The aim here is to find the pressure for which TiSnPb2O6 (Pmm2) has a minimum direct gap of 2.263 eV, to within 0.020 eV. Calculations were carried out with SIESTA 5.4.2 at the PBEsol level. Runs are available at 0, 2, 4, 6 and 8 GPa and at no other settings.

A calculation at 0 GPa gives a value of 1.841 eV.

An undershoot at the very first run, which used the outermost setting, leaves a single direction open. Moving one step in that direction, to 2 GPa, gives 1.968 eV.

From the last two runs, a linear estimate puts the target at approximately 6.6 GPa. At 6 GPa, the closest available setting, the value is 2.171 eV.

A straight line through the last two runs reaches the target at about 7.8 GPa. The nearest available setting is 8 GPa, which gives 2.253 eV.

This lies within the tolerance, and the search ends here.